The question to be answered is at which pressure the lattice parameter c of WSnSe4 (P2/m) reaches 6.923 Å, within 0.004 Å. It is answered by calculations with rev-vdW-DF2 in VASP 6.6.1. The settings at which a calculation may be performed are restricted to 0, 1, 2 and 4 GPa.

A starting value of 6.903 Å is obtained at 1 GPa. The next setting is fixed by the observation that pressure usually shortens the lattice parameters. As the present value is too low, the run is made at 0 GPa. It gives 6.924 Å. The required value, 6.923 Å, is reproduced within the tolerance, and the search is concluded. If the results are interpolated, exactly 6.923 Å is expected at about 0.05 GPa.